**Tuning the minimum direct gap of NaLiNb2O6 (R3) through the biaxial strain in the (0001) plane**

Using VASP 6.6.1 at the PBEsol level, I search for the biaxial strain in the (0001) plane that brings the minimum direct gap of NaLiNb2O6 (R3) to 3.20 eV, with a tolerance of 0.01 eV. Calculations were feasible at -3.6, -2.4, -1.2 and 0 % and at no other setting.

I begin at 0 %, where I find 3.16 eV.

I began at an extreme of the setting range and obtained a value below the target. That left settings on one side only, and I continued with -1.2 %, which yielded 3.20 eV.

This is close enough to 3.20 eV to meet the tolerance, and I stopped there.